### Picking a crystal by its maximum zone-centre phonon frequency without LO shift from crystals that contain gallium

We search 12 crystals that contain gallium for one with a maximum zone-centre phonon frequency without LO shift of 731 cm⁻¹, allowing 20 cm⁻¹ either way. Each candidate is calculated on its own, with PBEsol in VASP 6.6.1.

The table below lists the mean nearest-neighbour distance for each candidate, taken from earlier calculations.

| candidate | structure | mean nearest-neighbour distance (Å) |
|---|---|---|
| NbGaPt | half-Heusler | 2.60 |
| AlGaAu2O4 | R-3m | 1.99 |
| AlGaInSb3 | Imm2 | 2.69 |
| GaBiN2 | P-4m2 | 2.08 |
| InGaZnO4 | R3m | 1.98 |
| GaInBi2 | P3m1 | 2.79 |
| Sc2Al2GaN5 | R-3m | 2.12 |
| KGaGeO4 | P6_3 | 1.93 |
| Al2Ga | I4/mmm | 2.83 |
| Ga2SbAs | Pmn2_1 | 2.50 |
| Ga6SbAsP4 | Cm | 2.38 |
| MgScGaSnN4 | Pm | 2.01 |

For crystals that contain gallium, a larger mean nearest-neighbour distance mostly goes with a lower maximum zone-centre phonon frequency without LO shift, as earlier results show. That helps us decide which candidate to try. For GaBiN2, the first one we try, the maximum zone-centre phonon frequency without LO shift is 519 cm⁻¹. Too low. So we look for a smaller mean nearest-neighbour distance and choose KGaGeO4, at 1.93 Å. Its result is 940 cm⁻¹. With a straight line through the last two results, the target should be at a mean nearest-neighbour distance of about 2.00 Å. Nearest to that among the rest is MgScGaSnN4, at 2.01 Å, which gives 675 cm⁻¹. A straight line through the last two results puts the target at a mean nearest-neighbour distance of about 1.99 Å. Of the crystals left, AlGaAu2O4 comes nearest, with 1.99 Å, and it gives 718 cm⁻¹. We have found our crystal, so the search is finished.